To identify which of 14 crystals that contain tantalum has a density of 7.947 g/cm³ within 0.200 g/cm³, we calculate the candidates one at a time with PBE in the unnamed plane-wave code. The table collects the mean atomic mass of the candidates, which we know before starting.

| candidate | structure | mean atomic mass (u) |
|---|---|---|
| TaVC2 | R-3m | 64.0 |
| Ta3Se4 | C2/m | 122.7 |
| Ti2Ta2Si3Ge | Pm | 76.8 |
| ScTaO4 | P-4m2 | 48.3 |
| TaCoSi2 | Pmmm | 74.0 |
| TaNb2N3 | P-6m2 | 68.1 |
| BaSrTa2O6 | Amm2 | 68.3 |
| LiTaS2 | P6_3/mmc | 63.0 |
| CaLaTa2O6 | Fm-3m | 63.7 |
| TaSnPb2O6 | P4/mmm | 81.0 |
| SrTa2PbO6 | Fm-3m | 75.3 |
| Mg4Ta2O9 | P-3c1 | 40.2 |
| TiTaO4 | I4_1md | 48.8 |
| TaCo2 | P6_3/mmc | 99.6 |

The choice follows a trend from earlier results for crystals that contain tantalum: those with a higher mean atomic mass mostly show a higher density. The first candidate, TaVC2, gives 10.457 g/cm³. Being above the target, this points to a crystal with a lower mean atomic mass, and Mg4Ta2O9, at 40.2 u, yields 6.018 g/cm³. The straight line through the last two results meets the target at a mean atomic mass of about 50.5 u, so TiTaO4, with 48.8 u, comes next. It gives 7.059 g/cm³. A linear estimate from the last two points suggests a mean atomic mass near 56.1 u. The closest remaining candidate is LiTaS2, at 63.0 u, giving 5.556 g/cm³. The calculation for LiTaS2 runs against the rule of thumb and moves away from the target, so factors besides mean atomic mass play a role. We continue. To bring the value up, we select CaLaTa2O6, whose mean atomic mass of 63.7 u is higher, and obtain 7.974 g/cm³. This crystal therefore matches the target of 7.947 g/cm³, and the search stops after five runs.